Sought is the one among 9 crystals that contain sulfur whose minimum direct gap equals 1.622 eV within 0.040 eV. Each candidate is calculated in turn with PBE0 using PySCF. Geometries come from an earlier relaxation with rev-vdW-DF2. The following table lists the known mean atomic mass of every candidate.

| candidate | structure | mean atomic mass (u) |
|---|---|---|
| Sn4Se3S | Pm | 93.0 |
| W2Te3S | P3m1 | 130.4 |
| ZnPbSeS | P-6m2 | 95.9 |
| GeS | Pnma | 52.3 |
| ZnSnSeS | P-6m2 | 73.8 |
| GeS | wurtzite | 52.3 |
| Ge4Se3S | Pm | 69.9 |
| ZnGeSeS | P-6m2 | 62.3 |
| ZnCdSeS | P-6m2 | 72.2 |

Since earlier results for crystals that contain sulfur show a smaller minimum direct gap mostly where the mean atomic mass is higher, the candidates are chosen with this in mind. First comes Sn4Se3S, whose minimum direct gap comes out as 1.903 eV. For ZnPbSeS, chosen for its higher mean atomic mass of 95.9 u after a result that was too high, the calculation gives 2.025 eV. With ZnPbSeS, the result moved away from the target, so factors other than the mean atomic mass play a part. The search goes on. Since the result is too high, the next candidate has a higher mean atomic mass. W2Te3S, with 130.4 u, gives 1.638 eV. Since the result falls within the tolerance of the target, this crystal is the answer and the search ends.